Target: a change in volume per atom of -4.04 % for ZrNbGe2O8 (P-4m2), within 0.10 %. To get there, the pressure is changed and each run is calculated in SevenNet 0.13.0 with SevenNet-l3i5. The available settings are 1.5, 3, 4.5 and 6 GPa, and no others can be run.

First run at 4.5 GPa: -3.08 %.

Too high so far, and one run does not show which way to go. A second run at 3 GPa gives -2.11 %.

Straight-line estimate: 6.0 GPa. The run at 6 GPa, nearest to it, yields -4.01 %.

That is within the tolerance of the target, so the search stops here.